Runs at different values of the shear strain between [001] and [110] were performed with r2SCAN in VASP in order to bring the minimum direct gap of GaP (zinc blende) to 2.350 eV, within 0.010 eV. Runs can be carried out at 0, +1.5, +3 and +4.5 % and at no other settings.

The initial run is performed at +3 % and gives 2.191 eV.

As the value is too low and one run gives no indication of the direction to take, the calculation is repeated at +4.5 %, yielding 2.079 eV.

The straight line through the two latest values crosses the target at roughly +0.9 %. Accordingly, +1.5 % is chosen as the nearest available setting, and 2.283 eV is obtained.

The last two runs define a straight line that meets the target near +0.5 %. The closest setting that can be used is 0 %, which gives 2.354 eV.

The result therefore agrees with the target of 2.350 eV within the tolerance, so no further runs were made. In total, four runs were required.